At which pressure does GaSb (rock salt) have a volume per atom of 22.72 Å³, within 0.10 Å³? The calculations below, done with PBE+D3(BJ) in the unnamed code, answer this. Runs are possible only at -2, -1, 0, 0.3, 0.7, 1.5, 3, 5, 7.5 and 10 GPa.

The first run, at 0 GPa, gives 23.27 Å³.

The value so far is too high. Since pressure lowers the volume per atom, the next run was 0.7 GPa, which gave 23.01 Å³.

A linear estimate through the last two runs gives about 1.48 GPa. 1.5 GPa is the nearest setting there, with 22.75 Å³.

The result is within the tolerance. The search is finished after three runs.